# Hf4CN3 (R-3m): adjusting strain along [0001] under uniaxial stress to reach a wanted density

For Hf4CN3 (R-3m), we look for the strain along [0001] under uniaxial stress that brings the density to 13.35 g/cm³, allowing a tolerance of 0.01 g/cm³. Each run is a calculation with PET-OMat-S in UPET. The calculations are limited to a fixed set of settings, namely 0, +1, +2 and +3 %, and no values in between are available.

The first calculation is done at 0 %. It gives 13.41 g/cm³. The value so far is too high. Since stretching a crystal usually lowers its density, the next setting should lie on the side this indicates, and so we take +1 %, which gives 13.35 g/cm³. The result is close enough to the target of 13.35 g/cm³, and no further runs are needed.